Calculations with r2SCAN (shifted to the ωB97X gap) in VASP serve to determine the share of O replaced by Se at which MgO (rock salt) reaches a refractive index at 589 nm of 1.96, within 0.02. The accessible settings are limited to 0, 25, 75 and 100 %, and no intermediate values can be run.

The first run, at 0 %, gives 1.50. Because the opening run used the extreme setting and fell short of the target, the remaining options all lie on one side of it. Next in line is 75 %, with a result of 1.91. The last step went the right way but not far enough, so the next run is at 100 %, further on. It gives 2.00. Since 75 % and 100 % are adjacent settings whose results enclose the target of 1.96, no further setting can be tried, and neither result is within the tolerance. The closest value is 2.00, from 100 %. By linear interpolation, the target would be reached at about 89 %.

Listed in the following table are all runs, in the order they were made.

```
share replaced (%)  refractive index at 589 nm
0                                         1.50
75                                        1.91
100                                       2.00
```